For Ba2AgSb (Heusler), we look for the biaxial strain in the (110) plane giving a strain normal to the plane of 0.64 %, accepting results within 0.07 %. The calculations use MACE-MPA-0 in MACE. The workflow supports runs at the following settings only: -1, -0.5, +0.5 and +1 %.

The search begins with a run at +1 %. The result is -0.74 %.
Because a crystal that is stretched in a plane usually gets thinner across it and the current value is too low, the workflow selects +0.5 % as the next setting. It returns -0.36 %.
Drawing a straight line through the two most recent points suggests about -0.82 %. The closest setting that can be used is -1 %, yielding 0.69 %.
With this value inside the tolerance, the workflow finishes.